Choosing the share of Ga replaced by Al that gives Ga3Sb2As (I-4m2) its target density

The density of Ga3Sb2As (I-4m2) is to be brought to 4.14 g/cm³, within 0.07 g/cm³, by choosing the share of Ga replaced by Al. Each run is an LDA calculation in VASP 6.6.1. Only 0, 16.7, 50, 83.3 and 100 % may be used as settings for the runs.

At 50 % the result is 4.89 g/cm³. The result is too high. To find the direction a second run is needed: at 100 % it gives 4.16 g/cm³. This falls within the tolerance, which ends the search.